### Matching a chosen ionisation energy among films that contain oxygen: a worked exercise

We are given 10 films that contain oxygen. We look for one whose ionisation energy equals 7.245 eV to within 0.100 eV. Each candidate is calculated separately with HSE06 in the unnamed code.

For each candidate, the mean nearest-neighbour distance is known from earlier work. We list them here.

```json
[
  {"candidate": "Ba2ZrO4(100)", "crystal structure": "I4/mmm", "film": "6.3 Å", "mean nearest-neighbour distance (Å)": 2.228},
  {"candidate": "Ba3ZnN2O(110)", "crystal structure": "P4/mmm", "film": "14.4 Å", "mean nearest-neighbour distance (Å)": 2.265},
  {"candidate": "TeO2(100)", "crystal structure": "P2_12_12_1", "film": "6.4 Å", "mean nearest-neighbour distance (Å)": 1.861},
  {"candidate": "Ga2O3(100)", "crystal structure": "Pbcn", "film": "3.7 Å", "mean nearest-neighbour distance (Å)": 1.892},
  {"candidate": "In2O3(11-20)", "crystal structure": "R-3c", "film": "8.3 Å", "mean nearest-neighbour distance (Å)": 2.084},
  {"candidate": "La2MgMnO6(11-20)", "crystal structure": "R-3", "film": "5.5 Å", "mean nearest-neighbour distance (Å)": 1.949},
  {"candidate": "YTaO4(110)", "crystal structure": "C2/c", "film": "14.2 Å", "mean nearest-neighbour distance (Å)": 1.952},
  {"candidate": "ZnGeO3(100)", "crystal structure": "Pnma", "film": "5.1 Å", "mean nearest-neighbour distance (Å)": 1.846},
  {"candidate": "SrNiO3(10-10)", "crystal structure": "P6_3mc", "film": "13.9 Å", "mean nearest-neighbour distance (Å)": 1.989},
  {"candidate": "Ti3Pb2O8(110)", "crystal structure": "C2/m", "film": "16.0 Å", "mean nearest-neighbour distance (Å)": 1.947}
]
```

Earlier results give us a guide for films that contain oxygen. In them, the mean nearest-neighbour distance and the ionisation energy mostly move in opposite directions. So a larger mean nearest-neighbour distance points to a lower ionisation energy.

First we take Ba2ZrO4(100). Its ionisation energy is 4.384 eV. This is too low. So we choose a crystal with a smaller mean nearest-neighbour distance: YTaO4(110), with 1.952 Å. It gives 6.250 eV. That value is too low. A smaller mean nearest-neighbour distance should help, so we try TeO2(100) (1.861 Å). The result is 7.238 eV. The value matches the target within the tolerance. This crystal is the one sought, found after three runs.